The question addressed here is which biaxial strain in the (0001) plane brings the band gap of ScBO3 (R-3c) to 3.85 eV, to within 0.02 eV, and it is answered by a series of LDA calculations with VASP. The geometries entering the calculations had been obtained earlier by relaxation with PBE. Only the settings 0, +1.2, +2.4 and +3.6 % are admissible in the runs, which means that the search proceeds over these values alone.

Starting at 0 %, we obtain 4.04 eV.

With the first run placed at the outermost setting and its result above the target, every remaining candidate lies on one side. The next step is +2.4 %, and it gives 3.85 eV.

Since this falls inside the tolerance, the search ends, after two runs in total.